# A search among films that contain sulfur for a given ionisation energy

Among 14 films that contain sulfur, the target is an ionisation energy of 6.131 eV to within 0.040 eV. Calculations use PBE+D3(BJ) in CP2K and treat one candidate at a time. Crystal structures were taken from earlier PBEsol relaxations. For each candidate, the band gap is known from earlier calculations:

```
candidate         crystal structure    film  band gap (eV)
Zn3HgS4(11-20)                 P3m1   3.9 Å           2.56
CdZnS2(11-20)                   R3m   3.9 Å           2.44
In2S3(0001)                    R-3c   8.8 Å           1.83
AlGaS3(010)                      Cm   3.6 Å           1.40
CuSbS2(100)                    Pnma   6.0 Å           0.29
LiGaS2(100)                  Pna2_1   6.5 Å           2.46
GaCu2BS4(100)                   I-4   7.6 Å           1.20
Zn2SeS(010)                  Pmc2_1   6.7 Å           1.92
Cd5TeSeS3(11-20)                R3m   4.2 Å           2.16
Cd2HgSeS2(11-20)               P3m1   4.2 Å           1.82
ZnS(11-20)                 wurtzite  11.3 Å           2.63
Hg2SeS(11-20)                  P3m1   4.3 Å           1.52
AgGaS2(110)                   I-42d  10.0 Å           1.74
AgBi2S3Br(010)               P2_1/m   8.0 Å           0.86
```

The search draws on a trend seen earlier for films that contain sulfur: a larger band gap mostly comes with a higher ionisation energy.

First, CdZnS2(11-20) is calculated. Its ionisation energy is 6.051 eV. The result falls short of the target. Moving to a larger band gap, we take Zn3HgS4(11-20) (2.56 eV), which gives 6.166 eV. The search therefore ends: this is the crystal sought.